Setting the minimum direct gap of K2GeSnCl6 (Pm) through the biaxial strain in the (100) plane

The aim is to find the biaxial strain in the (100) plane at which K2GeSnCl6 (Pm) has a minimum direct gap of 3.934 eV, to within 0.004 eV. Calculations use HSE06@PBE in GPAW. Relaxation of the structures was done earlier with r2SCAN, not with the method used here. The choice of setting is limited to -1.5, -0.75, 0, +0.75 and +1.5 %.

At +1.5 %, the first run gives 3.912 eV.

The starting setting was at the edge of the range, and its value is too low. So the search can only move one way. Next is +0.75 %, with a result of 3.932 eV. This value is within the tolerance of the target. The search took two runs in total.